Which of 13 crystals that contain bismuth has a band gap of 2.11 eV, within 0.20 eV? Candidates are calculated one by one, using r2SCAN+D4 in the unnamed code.

Earlier calculations give the following values of volume per atom for the candidates.

| candidate | structure | volume per atom (Å³) |
|---|---|---|
| Al4BiSbAs2 | R3m | 26.388 |
| AlIn3BiAs3 | Amm2 | 28.967 |
| AlGa2Cd3Bi3Te3 | Cc | 33.202 |
| BiSbAs2O8 | Pm | 14.566 |
| CdSiBi2 | I-42d | 33.214 |
| LiBiO2 | P4mm | 14.127 |
| BiSbAsPO8 | Pm | 13.958 |
| AgBiSbI | R3m | 31.452 |
| Al2Ga3BiAs4 | R3m | 24.223 |
| Bi3SbTe3Se3 | R3m | 31.567 |
| BiSI | Pnma | 31.491 |
| Ag2Bi2SeS3 | R-3m | 22.620 |
| Bi2SBr2O | P-4m2 | 23.608 |

Past results for crystals that contain bismuth suggest that a larger volume per atom mostly means a smaller band gap, and this is used to guide the search.

The first candidate is Bi3SbTe3Se3, with a band gap of 0.55 eV. The value falls short of the target. We therefore moved to Bi2SBr2O, whose volume per atom is smaller at 23.608 Å³, and obtained 1.54 eV. Next comes Ag2Bi2SeS3, chosen for its smaller volume per atom of 22.620 Å³ because the last result was too low, and it yields 0.67 eV. Contrary to the rule of thumb, Ag2Bi2SeS3 took the value further from the target, which shows that more than the volume per atom is involved. Next comes LiBiO2, chosen for its smaller volume per atom of 14.127 Å³ because the last result was too low, and it yields 1.91 eV. This crystal meets the requirement, and no further candidates need checking.